Here's the question: at which biaxial strain in the (001) plane does the mean nearest-neighbour distance of Ba2HfTiO6 (P4/mmm) reach 2.1895 Å, to within 0.0010 Å? We answer it with PBEsol calculations in VASP. The runs available to us cover 0, +1.2, +2.4 and +3.6 %, and nothing in between.

At 0 %, the first calculation comes out at 2.1714 Å. So far the result is too low. We know that stretching a crystal usually moves its atoms apart. That points us to +1.2 %, which comes out at 2.1811 Å. Drawing a straight line through these two points, the target falls at roughly +2.2 %. We go to +2.4 %, the closest setting we can use, and get 2.1900 Å. So we are within the tolerance of the target and can stop here.